Which of 13 point defects in crystals that contain sulfur has a change in volume per atom of 3.5 %, within 0.2 %? The change in volume per atom is calculated with PBE+D3(BJ) in the unnamed code for one candidate at a time. Values of the distance to the site's neighbours for all candidates are available from earlier calculations and appear below.

```
candidate	crystal structure	defect	mean distance to neighbours (Å)
TiSnS4	P2/m	Ga-doped, cell of 24 atoms	2.48
WMoSe2S2	P-6m2	Bi-doped, cell of 24 atoms	2.85
GeSeS	P3m1	12.5% P	2.48
Mo4TeSe4S3	Cm	Br-doped, cell of 24 atoms	2.60
NiPS3	C2/m	16.7% Mg	2.55
ZrMoS4	P-6m2	Cl-doped, −1.6% biaxial strain in the (0001) plane, cell of 24 atoms	2.60
Ga8Te2Se3S3	P3m1	Ge-doped, cell of 48 atoms	2.63
Ga3InSe2S2	P3m1	Pb-doped, cell of 32 atoms	2.70
SiSeS	Pban	As-doped, cell of 48 atoms	2.36
NbMoSe2S2	P-6m2	P-doped, cell of 24 atoms	2.43
V2W2SeS7	Pm	Sb-doped, cell of 24 atoms	2.56
Bi2Sb2Te5S	Pm	Cl-doped, cell of 40 atoms	2.99
Pt2TeSe2S	P3m1	11.1% Cl	2.55
```

The choice is guided by earlier results for point defects in crystals that contain sulfur: in these, a larger distance to the site's neighbours mostly comes with a larger change in volume per atom.

To begin with, Br-doped Mo4TeSe4S3 is calculated and yields 0.0 %. With the result below the target, Bi-doped WMoSe2S2 is chosen for its larger distance to the site's neighbours of 2.85 Å. It gives 3.4 %. The crystal thus meets the target within the tolerance, and the search ended.